The task is to find, among 13 crystals that contain scandium, a crystal with a Debye temperature of 242.5 K, to within 20.0 K. Each candidate is calculated separately with PET-MAD-S 1.6+D3(BJ) in UPET 0.3.1.

The following table gives the mean nearest-neighbour distance of the candidates, taken from earlier calculations.

```
candidate          mean nearest-neighbour distance (Å)
Sc3AlIn2N6 (Cm)                                  2.172
YScInN3 (Pmmm)                                   2.309
MgScS2I (I-4m2)                                  2.552
YSc5InN7 (Cm)                                    2.228
Lu2ScInN4 (I-4m2)                                2.288
YSc2Al3N6 (P2/m)                                 2.048
Y2Sc3In2N7 (Imm2)                                2.282
ScN (P6_3/mmc)                                   2.130
Sc2Al2GaN5 (R-3m)                                2.104
YSc4N5 (I4/mmm)                                  2.201
Y2ScInN4 (I-4m2)                                 2.306
ScAlGa2Se6 (R3)                                  2.517
Y2Sc2InN5 (C2/m)                                 2.267
```

Among crystals that contain scandium, a larger mean nearest-neighbour distance has mostly gone with a lower Debye temperature in earlier results. The search uses this to choose candidates.

1. The first candidate is YSc5InN7. Its Debye temperature comes out as 748.5 K.
2. Since the value is above the target, the next choice is ScAlGa2Se6, whose mean nearest-neighbour distance is larger at 2.517 Å. The result is 250.2 K.

This crystal meets the target of 242.5 K, and the search stops here.